Finding the biaxial strain in the (001) plane that gives K2Se (antifluorite) a target minimum direct gap

For K2Se (antifluorite), the minimum direct gap should come to 2.131 eV, within 0.009 eV. Calculations with PBE in VASP determine the biaxial strain in the (001) plane needed. Calculations are available only at the following settings: 0, +1.2, +2.4 and +3.6 %.

At 0 %, the result is 2.198 eV. Starting at an extreme setting gave a value above the target. The remaining candidates therefore all lie on one side, and +1.2 % is tried next. The result is 2.136 eV. Here the result meets the tolerance, and the search ends.